**Choosing the biaxial strain in the (100) plane at which TaNbW2As8 (Cm) attains a required density**

This section looks for the biaxial strain in the (100) plane at which the density of TaNbW2As8 (Cm) comes to 10.17 g/cm³ (to within 0.02 g/cm³). The calculations use r2SCAN in VASP. Runs are possible at -3, -2, -1 and 0 % and at no other settings.

A first calculation at -2 % yields 10.04 g/cm³. As things stand the result is too low. We know that stretching a crystal usually lowers its density, and this points towards -3 %. That setting gives 10.17 g/cm³. That is close enough to the target to count, and the search ends here.